Here we search for the shear strain between [1-100] and [11-20] that gives In2O3 (R-3c) a band gap of 1.785 eV, within 0.005 eV. Each run is a calculation with r2SCAN+D4 in VASP. Keep in mind that the structures were first relaxed with HSE06, and only then were the values calculated with another method. Only the settings 0, +2.25, +4.5 and +6.75 % can be used for the runs, so we have to pick from this list.

We start at 0 % and get 1.825 eV. Here is what we know so far: the first run used the end of the range, and its value is too high. The remaining settings all lie on one side of it. Trying +4.5 % next, we get 1.782 eV. We have hit the target of 1.785 eV closely enough, so no more runs are needed. In total the search took two runs. For exactly 1.785 eV, interpolation between the runs gives a setting of about +4.19 %.